This search looks for the share of Te replaced by Se that brings the lattice parameter a of SrTe (rock salt) to 6.5123 Å. A deviation of up to 0.0200 Å is accepted. All runs use PET-OMAD-S in UPET. Runs were possible only at the settings 0, 25, 50, 75 and 100 %.

A first calculation at 75 % returns 6.3116 Å.

The value is too low. A single run cannot show the trend, so we also run at 25 %. That gives 6.5101 Å. The result is within the tolerance. No further runs are needed.